Which of these 10 crystals that contain gallium has a density of states near the Fermi level of 0.11 states/eV per atom, within 0.02 states/eV per atom? The density of states near the Fermi level is calculated with SCAN in GPAW, one candidate at a time. Earlier calculations have already provided the mean nearest-neighbour distance for all candidates. They are:

<table>
<tr><th>candidate</th><th>mean nearest-neighbour distance (Å)</th></tr>
<tr><td>ScGa3 (Cu3Au type)</td><td>2.8785</td></tr>
<tr><td>Ga2SbAs (R3m)</td><td>2.5068</td></tr>
<tr><td>GaAs (rock salt)</td><td>2.6607</td></tr>
<tr><td>LiGa2Ni (Heusler)</td><td>2.5185</td></tr>
<tr><td>Li2GaRh (F-43m)</td><td>2.5643</td></tr>
<tr><td>SrLi2Ga2 (I4/mmm)</td><td>2.7100</td></tr>
<tr><td>LuGa3 (Cu3Au type)</td><td>2.9280</td></tr>
<tr><td>Ga3Rh (Cu3Au type)</td><td>2.7365</td></tr>
<tr><td>Ga2PbH2 (P-3m1)</td><td>1.8811</td></tr>
<tr><td>GaAuTe2 (R-3m)</td><td>2.8609</td></tr>
</table>

For crystals that contain gallium, earlier results point to a rule: a larger mean nearest-neighbour distance usually means a higher density of states near the Fermi level. That guides the choice of candidates.

1. Starting with GaAuTe2, we get 0.46 states/eV per atom.
2. That is too high, so next comes a crystal with a smaller mean nearest-neighbour distance: Ga2SbAs, at 2.5068 Å. It gives 0.01 states/eV per atom.
3. Going by a linear estimate through the last two results, the target needs a mean nearest-neighbour distance of about 2.5855 Å. Next is Li2GaRh, closest at 2.5643 Å, which gives 0.31 states/eV per atom.
4. Too high. We move to a smaller mean nearest-neighbour distance and try LiGa2Ni (2.5185 Å), which gives 0.22 states/eV per atom.

We stopped here without finding a suitable crystal. Judging by the data collected and the rule that guided the choices, a mean nearest-neighbour distance from 2.5068 Å to 2.5185 Å is what's needed. None of the candidates not yet computed sits in that window. The best we got was 0.01 states/eV per atom, for Ga2SbAs.